**Which of the crystals that contain tantalum has the wanted mean nearest-neighbour distance**

Candidates are 8 crystals that contain tantalum. Want mean nearest-neighbour distance at 2.22 Å, within 0.03 Å. PBE in the unnamed plane-wave code, one at a time. Each candidate's mean atomic mass is already available. Here it is.

```
candidate          mean atomic mass (u)
TiTaN2 (R-3m)                        64
TaN (rock salt)                      97
TaCo3Rh3W (P-4m2)                   106
Ba2TaBiO6 (Pmm2)                     76
TaAl4 (C2/m)                         58
TaV2B6 (R-3m)                        39
Ta6Cr7 (R-3m)                       112
Mg4Ta2O9 (P-3c1)                     40
```

We pick using a trend seen before in crystals that contain tantalum. Those with a higher mean atomic mass mostly have a larger mean nearest-neighbour distance. The trend is not assumed beyond crystals that contain tantalum.

First calculation, Ta6Cr7: 2.59 Å.

Over target, so lower mean atomic mass next. Candidate Ba2TaBiO6, mean atomic mass 76 u. Result: 2.14 Å.

Too low a result points to a higher mean atomic mass, and TaN, at 97 u, is calculated next, yielding 2.21 Å.

TaN meets the target with 2.21 Å. Done after three runs.